Task: find, among 10 crystals of three elements, a crystal whose mean nearest-neighbour distance is 1.8607 Å (tolerance 0.0300 Å). Method: PW91, program: GPAW, one candidate per run.

For each candidate, the mean atomic mass is already available:

```
candidate         mean atomic mass (u)
TiTa2Si6 (C222)                   64.3
K5AgSe3 (P-62m)                   60.0
Mg2OsH6 (Fm-3m)                   27.2
In3SbAs2 (I-4m2)                 102.7
ZrSiC2 (P3m1)                     35.8
Al3As2N (I-4m2)                   40.8
TaCdSe2 (P-6m2)                  112.8
NaBiS2 (P4/mmm)                   74.0
Ga3SbAs2 (I-4m2)                  80.1
TaNbGe2 (Pmm2)                   104.8
```

For crystals of three elements, earlier results indicate that the mean nearest-neighbour distance is mostly larger where the mean atomic mass is higher. The choice of candidates follows this trend. In3SbAs2 is calculated first and gives 2.7140 Å. The value is above the target. The next candidate, ZrSiC2, has a lower mean atomic mass of 35.8 u and yields 1.9904 Å. The last result is too high, so the next candidate has a lower mean atomic mass: Mg2OsH6, with 27.2 u. It gives 1.8398 Å. Mg2OsH6 meets the target with 1.8398 Å, after three runs.